# Finding the biaxial strain in the (0001) plane at which InAlN2 (P3m1) has the desired band gap

This search concerns InAlN2 (P3m1): which biaxial strain in the (0001) plane brings its band gap to 1.009 eV, within 0.006 eV? Each run is a calculation with LDA in CP2K. The available settings are limited to -1.5, -0.75, 0, +0.75 and +1.5 %, and no runs can be made at other values.

Starting at 0 %, the result is 1.079 eV.

This is too high. One run does not show which direction to take, so a second run is made at -1.5 %. It gives 1.009 eV. The result lies within the tolerance of the target value, so the search is complete after two runs.